This entry records a search over thickness of a film with (11-20) faces for MgZn2P2 (P-3m1). The target is an ionisation energy of 5.123 eV, within 0.010 eV, and each run is a HISS calculation in the unnamed plane-wave code. The geometries come from an earlier relaxation with HSE06. The available runs cover 3.9, 5.9, 7.8 and 9.8 Å and nothing in between.

Starting at 7.8 Å, I obtain 5.164 eV. The result lies above the target. I do not yet know which way to go, so I try 3.9 Å, which gives 5.634 eV. The value moved the wrong way, so the next run is at 9.8 Å, on the opposite side: 5.128 eV. That is close enough, so no further runs were needed.